The aim is to find, among 11 crystals that contain vanadium, a crystal whose longitudinal speed of sound comes to 8.478 km/s within 0.100 km/s. The longitudinal speed of sound of one candidate at a time is calculated with PET-MAD-S 1.6+D3(BJ) in UPET 0.3.1. Earlier calculations give the mean nearest-neighbour distance of each candidate, and these values are listed in the following table.

| candidate | structure | mean nearest-neighbour distance (Å) |
|---|---|---|
| VAlC2 | R3m | 1.8938 |
| NbVO5 | Pmn2_1 | 1.7572 |
| V2AlBiO8 | P-1 | 1.7936 |
| SrV2O6 | Fm-3m | 1.9482 |
| Li2VBiO6 | R3 | 1.8796 |
| TaVCdO6 | P-1 | 1.8305 |
| V4AlGaBi2O16 | P1 | 1.7996 |
| V2AuSbO7 | C2 | 1.7569 |
| TaNb2VO10 | P1 | 1.8014 |
| V2CdO6 | Fm-3m | 1.9316 |
| VAgO3 | Fd-3m | 1.9836 |

Earlier results for crystals that contain vanadium show that those with a larger mean nearest-neighbour distance mostly have a higher longitudinal speed of sound, and this guided the choice of candidates. The search begins with TaNb2VO10, and the calculation gives 6.183 km/s. Since the value lies below the target, the search moves to a larger mean nearest-neighbour distance and takes VAlC2 (1.8938 Å), which yields 8.504 km/s. With this the search ended, since this crystal meets the target of 8.478 km/s, after two runs in total.